At what biaxial strain in the (0001) plane does LiMg7 (P-6m2) arrive at a mean nearest-neighbour distance of 3.1129 Å, give or take 0.0004 Å? The search below answers this with PBE+D4 calculations in VASP. Because runs can only be performed at -1.5, -1, -0.5 and 0 %, the question comes down to choosing among these settings.

The first run, at −0.5 %, gives 3.1154 Å. So far the result is too high. Physics offers a guide here: stretching a crystal usually moves its atoms apart. Following that hint, the next run uses −1.5 % and yields 3.1072 Å. On a linear estimate, the target lies at about −0.80 %. The nearest setting that can be used is −1 %, and it gives 3.1132 Å. With that, the target of 3.1129 Å is met within the tolerance, and three runs turned out to be enough.